Calculations with PBEsol in VASP 6.6.1 were used to determine the biaxial strain in the (10-10) plane at which TiMoN2 (P-6m2) attains a mean nearest-neighbour distance of 2.111 Å, within 0.002 Å. Only the settings -3, -2, -1 and 0 % are accessible in the present set of runs.

At 0 %, the initial calculation yields 2.137 Å.

At this stage the result was too high. It is known that stretching a crystal usually moves its atoms apart, so −2 % was chosen next, giving 2.112 Å.

This lies within the tolerance, and the search for 2.111 Å ended after two runs.